## On the biaxial strain in the (0001) plane required for a given minimum direct gap of CdZnS2 (P3m1)

To find the biaxial strain in the (0001) plane at which CdZnS2 (P3m1) has a minimum direct gap of 1.05 eV (within 0.01 eV), I ran a series of PBE+D3(BJ) calculations in GPAW. The geometries used here come from an earlier relaxation with PBE. It should be said that the calculations are restricted to -4.5, -3, -1.5 and 0 %.

At 0 %, the calculation gives 1.26 eV. Since the starting point was an extreme setting and the result was too high, the search can only move in one direction. The next candidate is -3 %, and it yields 1.15 eV. Linearly, the target would be reached at about -5.7 %. The nearest setting available is -4.5 %, and it yields 1.05 eV. This agrees with 1.05 eV within the tolerance, so no further runs are needed.